For C (diamond), the biaxial strain in the (001) plane is sought at which the density equals 3.75 g/cm³ to within 0.01 g/cm³. The calculations employ PBEsol and were run in ABINIT 10.8.3. Only the settings -3, -2, -1 and 0 % are open to calculation in the present work.

The initial run was made at 0 % and produced 3.56 g/cm³. Because stretching a crystal usually lowers its density, a value that is too low indicates which side of the range to pursue. The run at -2 % was chosen on that basis and yields 3.68 g/cm³. A linear estimate from the last two results places the target at about -3.2 %. The run was made at -3 %, the closest setting available, and yielded 3.75 g/cm³. The result is within the tolerance, so no further runs are required.